## Formation energy of Ta3Nb2C5 (Immm) versus share of C replaced by Si: search for a target value

Runs with optB88-vdW in CP2K 2026.2 determine at which share of C replaced by Si the formation energy of Ta3Nb2C5 (Immm) comes to -0.0714 eV/atom, within 0.0060 eV/atom. Only the settings 0, 40, 60, 80 and 100 % are accessible to the calculations.

We start at 0 % and obtain -0.7252 eV/atom.

With the value of the first run too low at the extreme setting, the search can proceed in one direction only. It continues with 60 %, giving -0.1580 eV/atom.

The step was too small. Going further, to 100 %, gives -0.0722 eV/atom.

This lies within the tolerance, and the search is complete.